Matching a target maximum atomic spin moment within a set of crystals that contain chromium

Which of 10 crystals that contain chromium has a maximum atomic spin moment of 2.578 μB, within 0.100 μB? We calculate the maximum atomic spin moment with LDA in CP2K 2026.2, one candidate at a time. Before these calculations, all structures were relaxed with PBEsol.

We start from the density of states near the Fermi level of each candidate, which earlier calculations provide. The values are collected below.

```
candidate	structure	DOS within 0.2 eV of the Fermi level (states/eV per atom)
MnCrSb2	Pnnm	0.6
CrGe	zinc blende	0.7
Cr3Fe3Ni2C2	P-4m2	1.7
KCrAs	P4/nmm	0.8
Cr2Te3	R-3	0.3
CrGe	P2_13	0.9
CrCo2Si	Heusler	2.6
ZrCrCN	P3m1	0.9
CrFeAs2	P-3m1	1.6
Zr3CrN4	R-3m	0.9
```

We pick candidates with one trend in mind. In earlier results for crystals that contain chromium, a higher density of states near the Fermi level mostly came with a smaller maximum atomic spin moment.

1. We start with CrFeAs2. Its maximum atomic spin moment is 0.000 μB.
2. We need a higher result, which points to a lower density of states near the Fermi level. Cr2Te3, with 0.3 states/eV per atom, gives 3.452 μB.
3. Drawing a straight line through the last two points, we expect the target at a density of states near the Fermi level of about 0.6 states/eV per atom. We pick MnCrSb2, whose density of states near the Fermi level of 0.6 states/eV per atom is nearest, and get 3.321 μB.
4. The result is above the target. We therefore pick a crystal with a higher density of states near the Fermi level, CrGe (P2_13) (0.9 states/eV per atom), and get 0.902 μB.
5. The last two results, joined by a straight line, point to a density of states near the Fermi level of about 0.7 states/eV per atom. Among those left, CrGe (zinc blende) is closest at 0.7 states/eV per atom. It gives 2.539 μB.

That meets the target of 2.578 μB within the tolerance, so this is the crystal we wanted.